## Searching crystals that contain titanium for a wanted Young's modulus

Here it is shown how one of 13 crystals that contain titanium can be found with a Young's modulus within 20.00 GPa of 149.90 GPa. Each calculation is made with PBEsol in the unnamed code and covers a single candidate.

Earlier calculations have provided the volume per atom of all candidates. They are collected in the following table.

```
candidate    structure  volume per atom (Å³)
Ti6Al5Ga          C2/m                15.655
TiNbPtRu          P4mm                15.240
Ti2VCN2           P3m1                 9.147
HfTiO4          Pmc2_1                18.299
Ti3GeN4O2           P1                15.817
TiWN            I4_1md                11.726
TiVCN             P4mm                 9.078
Ti2CuAg           P4mm                15.113
Sc2TiSnO7           Cm                13.664
Ti3Ag       Cu3Au type                16.444
TiNbB             P3m1                14.042
TiNbC2          P4/mmm                10.497
Zr3Ti2NbN6        C2/m                10.829
```

From earlier results it is known that, for crystals that contain titanium, the Young's modulus is mostly lower when the volume per atom is larger. This rule, which is limited to crystals that contain titanium, is followed here. The search is started with Ti3GeN4O2. Its Young's modulus comes out as 82.65 GPa. The value is too low. The next candidate is therefore Ti2CuAg, whose volume per atom of 15.113 Å³ is smaller, and 161.41 GPa is found for it. With this crystal the target is reached, so no further candidates need to be calculated.